For Zn3HgS4 (P3m1), which biaxial strain in the (10-10) plane gives a band gap of 0.642 eV, within 0.020 eV? Each run is a PBEsol calculation in Quantum ESPRESSO 7.5. The calculations can be done at -2, -1, 0, +1 and +2 % and at no other setting.

The first run is at 0 %. It gives 0.798 eV. A second run is needed to find the direction, since the value is too high. At +1 % it gives 0.702 eV. The last two runs define a straight line. It hits the target near +1.6 %. The run at +2 %, the nearest setting, gives 0.606 eV. Neighbouring settings +1 % and +2 % bracket the target 0.642 eV. Both results miss the tolerance. So no available setting works. The nearest result belongs to +2 %: 0.606 eV. Interpolating linearly gives about +1.6 %.

All runs are collected below. They appear in the order in which they were made.

```
strain (%),band gap (eV)
0,0.798
1,0.702
2,0.606
```